Search over pressure for ZrHfGe2O8 (Pmm2). Target minimum direct gap: 2.71 eV within 0.01 eV. Each run is an HSE06@PBE calculation in GPAW 26.7.0. The crystal structures were relaxed beforehand with PBE+D3(BJ). The choice is limited to 0, 2, 4 and 8 GPa. Runs at other settings are not possible.

The search starts at 0 GPa, which gives 2.43 eV. Run one was at an extreme setting. The value was below the target. Only one direction is left to search. 4 GPa was tried next. Result: 2.57 eV. Drawing a straight line through the two latest runs points to about 8.0 GPa. So the next run is at 8 GPa, which gives 2.71 eV. This is within the tolerance. The search ends here.

The runs described so far are collected in the table below, first to last.

| pressure (GPa) | minimum direct gap (eV) |
|---|---|
| 0 | 2.43 |
| 4 | 2.57 |
| 8 | 2.71 |